Calculations with Stillinger-Weber in LAMMPS are used to determine the strain along [0001] under uniaxial stress at which the mean nearest-neighbour distance of Zn4CdS5 (R3m) equals 2.3605 Å, within a tolerance of 0.0020 Å. Runs are available at -1, 0, +1 and +2 % and at no other settings.

Starting at 0 %, the value comes out as 2.3502 Å. It is known that stretching a crystal usually moves its atoms apart. With the present value too low, the search therefore continues with +1 %, and the result is 2.3576 Å.

The result approached the target but did not reach it. The next run, at +2 %, gives 2.3654 Å. The settings +1 % and +2 % are neighbours, and the target of 2.3605 Å lies between their results, but neither result is within the tolerance. The closer of the two is +1 %, with 2.3576 Å. A straight line between the two results reaches the target at about +1.4 %.